Here the task is to tune the biaxial strain in the (100) plane until the strain normal to the plane of SiO2 (rutile) is 0.5 %, within 0.1 %. The runs are done with PET-OMAD-S+D3(BJ) in UPET. The available runs cover -1, -0.5, +0.5 and +1 %, and no other settings.

At +0.5 %, the first calculation gives −0.4 %.

So far the value is too low. Since a crystal that is stretched in a plane usually gets thinner across it, the next run uses −1 %, which gives 0.9 %.

Drawing a straight line through the last two results, we expect the target at about −0.54 %. We run at the closest available setting, −0.5 %, and get 0.5 %.

The result is within the tolerance, and the search is finished after three runs.